For ScTaPb2O6 (Amm2) we search for the biaxial strain in the (010) plane that gives a band gap of 3.975 eV within 0.005 eV. Each run is an HSE06 calculation in the unnamed code. Before these calculations, all structures had been relaxed with PBEsol. Only 0, +1.2, +2.4 and +3.6 % are available as settings for a run.

At 0 % the result is 3.880 eV. The first run sat at one end of the available range and came out too low, so only settings on one side remain. The next run uses +2.4 % and gives 3.948 eV. From the last two runs, a straight line predicts the target at roughly +3.4 %. The nearest setting on offer is +3.6 %. It yields 3.978 eV. That meets the target of 3.975 eV within the tolerance, so no further runs are needed.

The runs described above are listed below in the order in which they were made.

| strain (%) | band gap (eV) |
|---|---|
| 0 | 3.880 |
| 2.4 | 3.948 |
| 3.6 | 3.978 |